# Search over biaxial strain in the (001) plane for a wanted Fermi velocity in LiInTeO (Pmm2)

For LiInTeO (Pmm2), find the biaxial strain in the (001) plane that gives a Fermi velocity of 5.067 ×10⁵ m/s, within 0.040 ×10⁵ m/s. Method PBEsol+D3, program GPAW. The input structures are LDA relaxed structures. The settings are limited to -1.6, -0.8, 0, +0.8 and +1.6 %.

Run 1, at -0.8 %, gives 4.870 ×10⁵ m/s.

Too low. A second run at -1.6 % shows which way to go. It gives 5.055 ×10⁵ m/s.

The target of 5.067 ×10⁵ m/s is met within tolerance, so the search stops here.